For GaAlAs2 (R3m), at which thickness of a film with (11-20) faces does the minimum direct gap come to 2.12 eV within 0.04 eV? This is settled by HSE06@PBE calculations in GPAW. Before these calculations, all structures were relaxed with PBEsol. Only 4, 8, 12 and 16 Å are on offer as run settings.

The first run, at 4 Å, gives 2.56 eV.

Value too high on the first run, at the limit of the range. With only one side left to try, 8 Å is the obvious next step. It returns 2.13 eV. This meets the target of 2.12 eV to within the tolerance, and the search ends.